Here's the question. We have 11 films with (010) faces that contain phosphorus. Which one has an ionisation energy of 5.140 eV, within 0.030 eV? We calculate the ionisation energy with PBE in Quantum ESPRESSO, one candidate at a time. Earlier calculations gave the band gap for every candidate. The table lists them.

| candidate | crystal structure | film | band gap (eV) |
|---|---|---|---|
| Al2GaP3(010) | Cc | 17.5 Å | 1.2 |
| Al5SbAs3P(010) | Imm2 | 4.1 Å | 1.4 |
| Al5GaAs4P2(010) | Cm | 12.0 Å | 1.1 |
| Al2InP2N(010) | – | 12 Å, N at the surface | 0.5 |
| AlIn2As2P(010) | Cm | 8.4 Å | 1.3 |
| Al2GaIn2P5(010) | Cm | 8.0 Å | 1.4 |
| AlGa2AsPN(010) | – | 7 Å, As at the surface | 1.7 |
| Ga6As5P(010) | Cm | 6.1 Å | 0.4 |
| In4SbAsP2(010) | Cm | 10.9 Å | 0.7 |
| Al2InSbP2(010) | – | 12 Å, Sb at the surface | 0.3 |
| GaIn2AsP2(010) | Imm2 | 6.2 Å | 0.4 |

We look at earlier results for films with (010) faces that contain phosphorus. Those with a larger band gap mostly show a higher ionisation energy. So we choose with that in mind. For Al2GaP3(010), the ionisation energy is 5.596 eV. That's our starting point. Above target. Next is Al2InP2N(010), whose band gap is smaller, at 0.5 eV. We get 4.796 eV. A linear estimate from the last two results says: band gap near 0.8 eV. The nearest candidate left is In4SbAsP2(010), with 0.7 eV. Result: 4.893 eV. Put a straight line through the last two results. It puts the target at a band gap of about 1.2 eV. Of those left, Al5GaAs4P2(010) comes closest, at 1.1 eV. It gives 5.307 eV. Here is where the search stands after four runs. Going by the results and the rule that guided us, the crystal we want should have a band gap between 0.7 eV and 1.1 eV. No candidate left to try sits in that window. The closest result was for Al5GaAs4P2(010), with 5.307 eV.